## A crystal with a given minimum direct gap among crystals of three elements

The aim is to find, among 11 crystals of three elements, one with a minimum direct gap of 0.5 eV ± 0.1 eV. Candidates are calculated one by one with LDA in SIESTA 5.4.2. Earlier calculations provide the formation energy for all candidates. They are listed here.

```
candidate,structure,formation energy (eV/atom)
Cd6SeS5,P3m1,-0.68
GaInN2,R-3m,-0.33
In2IBr,Cm,-0.88
MgTiO3,I4/mcm,-3.29
Tl4SnS4,P-43m,-0.41
TiZnBr6,R-3,-1.35
MgHfO3,I4/mcm,-3.39
TiNiSn,half-Heusler,-0.57
Al2BiAs,P-4m2,-0.16
NaTlF2,R-3m,-2.37
MgBeO2,P3m1,-2.84
```

Earlier results for crystals of three elements show that those with a higher formation energy mostly have a smaller minimum direct gap. This guides the choice.

We start with Cd6SeS5, which gives 0.8 eV. This is too high. A crystal with a higher formation energy is next: Tl4SnS4, with -0.41 eV/atom. It gives 1.0 eV. The result for Tl4SnS4 moved away from the target, against the rule of thumb. The formation energy is not all that counts. The search continues. To bring the value down, a crystal with a higher formation energy is chosen. This is Al2BiAs (-0.16 eV/atom), which gives 0.2 eV. Drawing a straight line through the last two results gives a formation energy near -0.25 eV/atom. Next is GaInN2, with -0.33 eV/atom. It gives 0.5 eV. This crystal matches the target. No further candidates are needed.